For TaW2 (P-3m1), which thickness of a film with (10-10) faces brings the mean nearest-neighbour distance to 2.599 Å? We accept a result within 0.009 Å. Calculations are done with PET-MAD-S 1.6, using UPET 0.3.1. Runs are possible only at 3.9, 7.9, 11.8 and 15.8 Å.

At 15.8 Å, the first run gives 2.675 Å. The first run used the setting at one end of the range, and its value came out too high. Only settings on one side remain, so 11.8 Å is next. It gives 2.646 Å. That moved toward the target but did not reach it. We continue to 7.9 Å, which gives 2.596 Å. Close enough. The search stops after three runs.